Which of the point defects in crystals that contain nickel has the wanted defect formation energy?

Among 11 point defects in crystals that contain nickel, the one with a defect formation energy of 2.530 eV is to be found, to within 0.080 eV. The candidates are calculated one at a time in the unnamed plane-wave code with PBE.

Before the search is started, the known values of maximum shift of a host atom for the candidates are listed, taken from earlier calculations.

| candidate | crystal structure | defect | max. shift of a host atom (Å) |
|---|---|---|---|
| Ni3Pt | Cu3Au type | Ni vacancy, cell of 31 atoms | 0.04 |
| CoNi2B3 | Amm2 | B vacancy (site 3 of 4), cell of 35 atoms | 0.07 |
| NiPdSi2 | Pmn2_1 | Si-on-Ni antisite, cell of 32 atoms | 0.26 |
| MnNi6O8 | Fm-3m | O vacancy (6-fold site), cell of 29 atoms | 0.11 |
| Ni2Si | antifluorite | Ni vacancy, cell of 23 atoms | 0.08 |
| TiNi | P2_1/m | Ni vacancy, −1.5% biaxial strain in the (010) plane, cell of 23 atoms | 0.10 |
| FeNi6Os | C2/m | Ni vacancy (next to 2 Fe, 8 Ni and 2 Os), cell of 31 atoms | 0.07 |
| Co3NiSi8 | Pmmm | Si vacancy (next to 3 Co, 1 Ni and 6 Si), cell of 23 atoms | 0.13 |
| NiPt3Si3Ge | Pm | H interstitial, cell of 33 atoms | 0.24 |
| NiPtSi | P3m1 | Si vacancy (next to 3 Ni and 4 Pt), cell of 23 atoms | 0.12 |
| Fe2CoNi5 | Pmmm | Fe-on-Co antisite, cell of 32 atoms | 0.02 |

In earlier results for point defects in crystals that contain nickel, crystals with a larger maximum shift of a host atom mostly showed a higher defect formation energy. Candidates are therefore picked with this trend in mind.

First, the Ni vacancy in Ni2Si is calculated, and a value of 1.526 eV is found. This result is too low, so a crystal with a larger maximum shift of a host atom is chosen next: the Si vacancy in Co3NiSi8, whose maximum shift of a host atom is 0.13 Å. It gives 2.085 eV. The value is too low. The next candidate is therefore the H interstitial in NiPt3Si3Ge, whose maximum shift of a host atom of 0.24 Å is larger, and 1.127 eV is found for it. The result for the H interstitial in NiPt3Si3Ge has moved away from the target, against the rule of thumb. So maximum shift of a host atom is not all that counts, and the search is continued. A larger maximum shift of a host atom should bring the value up, so the Si-on-Ni antisite in NiPdSi2 is chosen, with 0.26 Å. Its result is 2.491 eV. This result lies within the tolerance, and the search among the crystals is stopped here after four runs.